Matching a target surface energy within a set of films that contain zinc

Here we search for a surface energy of 1.4 J/m², within 0.1 J/m², among 9 films that contain zinc. Candidates are calculated one at a time with MACE-MPA-0+D3(BJ) in MACE.

Earlier calculations give the mean nearest-neighbour distance of each candidate, listed in the table below.

| candidate | crystal structure | film | mean nearest-neighbour distance (Å) |
|---|---|---|---|
| ZnTe(110) | zinc blende | 4.4 Å | 2.599 |
| ZnS(110) | zinc blende | 5.8 Å | 2.293 |
| Mg2ZnCd2S5(100) | Imm2 | 6.0 Å | 2.406 |
| Mg3Zn2O5(110) | I4/mmm | 4.2 Å | 2.119 |
| ZnSe(110) | zinc blende | 12.0 Å | 2.428 |
| MgZnPI(11-20) | P3m1 | 8.5 Å | 2.414 |
| Zn2CdSe3(10-10) | P6_3mc | 3.5 Å | 2.435 |
| ZnGeN2(11-20) | R3m | 4.8 Å | 1.839 |
| ZnPbO2(010) | P2_1/m | 5.5 Å | 1.952 |

To choose the next candidate, we use a trend seen in earlier results for films that contain zinc: those with a larger mean nearest-neighbour distance mostly have a lower surface energy.

We start with Zn2CdSe3(10-10). Its surface energy is 0.4 J/m².

The value is too low, so we choose ZnGeN2(11-20), which has a smaller mean nearest-neighbour distance of 1.839 Å. The calculation gives 1.6 J/m².

The last two results, joined by a straight line, point to a mean nearest-neighbour distance of about 1.938 Å. Among those left, ZnPbO2(010) is closest at 1.952 Å. It gives 0.7 J/m².

This is where the search stops without a match. Going by the results so far and the rule we used to pick candidates, the crystal we want should have a mean nearest-neighbour distance between 1.839 Å and 1.952 Å. None of the untried candidates falls in that window. The closest we got was ZnGeN2(11-20), with 1.6 J/m².